# Which of the crystals that contain gallium has the wanted maximum zone-centre phonon frequency without LO shift

Using PET-MAD-S 1.6 in UPET, we calculate the maximum zone-centre phonon frequency without LO shift of candidates from a set of 9 crystals that contain gallium, one at a time, until one lies within 20.00 cm⁻¹ of 608.58 cm⁻¹. From earlier calculations we already know the bulk modulus of every candidate. The values are collected here:

```
candidate	bulk modulus (GPa)
GaBP2 (P-4m2)	118
Sc2AlGaSb4 (P4/mmm)	64
ScAl2Ga3N6 (P3m1)	185
Al2Ga2B3As7 (I-4m2)	87
Al6GaAs6N (Cm)	76
AlGa2InSb4 (P3m1)	47
Ga4SbAsP2 (Cm)	65
GaInBi2 (R-3m)	45
Ga4In2As5P (Pm)	61
```

We can use a trend from earlier results here. For crystals that contain gallium, those with a higher bulk modulus mostly also have a higher maximum zone-centre phonon frequency without LO shift.

Our first candidate, GaBP2, gives a maximum zone-centre phonon frequency without LO shift of 687.43 cm⁻¹. We are above the target. The next crystal, Al2Ga2B3As7, has a lower bulk modulus (87 GPa) and gives 598.59 cm⁻¹. This is the one we were looking for, found after two runs.